Using LDA in GPAW, candidates from 10 crystals that contain barium are calculated one after another to find a Young's modulus of 136 GPa, within 9 GPa.

Earlier calculations give the mean nearest-neighbour distance of each candidate, as listed below.

\begin{tabular}{lrr}
\hline
candidate & structure & mean nearest-neighbour distance (Å) \\
\hline
BaGeO3 & cubic perovskite & 2.103 \\
BaSrZrTiO6 & F-43m & 2.137 \\
BaTiO3 & cubic perovskite & 2.137 \\
BaPbO3 & cubic perovskite & 2.291 \\
BaTaNO2 & P4/mmm & 2.194 \\
BaMg2As2 & P-3m1 & 2.795 \\
BaPd2P2 & I4/mmm & 2.583 \\
BaSrLi2P2 & Imm2 & 2.738 \\
Ba2SnS3 & P-3m1 & 3.030 \\
BaSrZrSnO6 & F-43m & 2.203 \\
\hline
\end{tabular}

The choice draws on earlier results for crystals that contain barium: those with a larger mean nearest-neighbour distance mostly show a lower Young's modulus.

1. A first calculation, for BaTaNO2, yields a Young's modulus of 347 GPa.
2. With the result too high, BaMg2As2 is chosen for its larger mean nearest-neighbour distance of 2.795 Å. It yields 90 GPa.
3. According to a straight line through the last two points, a mean nearest-neighbour distance of about 2.687 Å should meet the target. The closest remaining choice, BaSrLi2P2 at 2.738 Å, gives 86 GPa.
4. Contrary to expectation, the value for BaSrLi2P2 is further from the target, showing that the mean nearest-neighbour distance is not the only factor. The search continues from here. Since the result is below the target, the next candidate has a smaller mean nearest-neighbour distance. The choice is BaPd2P2 (2.583 Å), which gives 138 GPa.

With this result, the crystal sought has been found.